Using Buckingham in LAMMPS 22 Jul 2025, I searched for the pressure at which the calculated density of TiO2 (I4_1/amd) equals 4.028 g/cm³ to within 0.010 g/cm³. Calculations can be carried out only at the following settings: 0, 3, 6, 9 and 12 GPa.

The initial calculation at 3 GPa resulted in 3.969 g/cm³.

The value obtained so far was too low. Since pressure raises the density, I chose 9 GPa as the next setting, which gave 4.100 g/cm³.

The last two runs, joined by a straight line, point to about 5.7 GPa. At 6 GPa, the closest available setting, I obtained 4.035 g/cm³.

This is close enough to 4.028 g/cm³ to fall within the tolerance, so no further runs were needed.